We want to find the biaxial strain in the (0001) plane at which Ge (P6_3/mmc) has a maximum zone-centre phonon frequency without LO shift of 292.5 cm⁻¹, give or take 1.0 cm⁻¹. The runs use PET-OMAD-S in UPET. The choice is limited to -4.5, -3, -1.5 and 0 %. Runs at other settings are not possible.

The first run, at −3 %, gives 299.1 cm⁻¹. The result lies above the target, but a single run says nothing about the direction. A second run at −1.5 % gives 292.2 cm⁻¹. With this result inside the tolerance, the search is complete. It took two runs in total.